### Selecting from crystals that contain indium by their effective electron mass

We look for an effective electron mass of 0.264 mₑ, to within 0.010 mₑ, among 10 crystals that contain indium, calculating the candidates one by one with r2SCAN in VASP.

The following table summarises what earlier calculations tell us about the band gap of each candidate.

| candidate | band gap (eV) |
|---|---|
| In4GeP2Te (I-42m) | 0.299 |
| MgGaInO4 (R3m) | 2.726 |
| Zn2InPN4 (I-4) | 1.839 |
| Al2GaIn2SbAs4 (Cm) | 0.839 |
| Al2InSi3C3N3 (P31m) | 3.370 |
| InBN2 (R3m) | 1.178 |
| AlGaInAs3 (Cc) | 1.116 |
| GaInP2 (Pmn2_1) | 1.459 |
| AlIn2Si3C3N3 (P31m) | 2.658 |
| ScAl4Ga2InP8 (Pm) | 1.391 |

Within crystals that contain indium, earlier results show the band gaps and effective electron masses mostly rising together, with a larger band gap usually meaning a larger effective electron mass. This is what guides our choice. We start with InBN2, which gives 0.187 mₑ. The result is below the target, so we pick a crystal with a larger band gap. GaInP2, at 1.459 eV, gives 0.101 mₑ. GaInP2 takes us further from the target, which the rule of thumb does not predict. The band gap alone does not decide the outcome, so the search goes on. To bring the result up, we choose AlIn2Si3C3N3, whose band gap is larger at 2.658 eV. The calculation gives 0.293 mₑ. The value is too high. Zn2InPN4 has a smaller band gap, namely 1.839 eV, so it comes next, giving 0.256 mₑ. This is the crystal we were looking for, and the search ends here.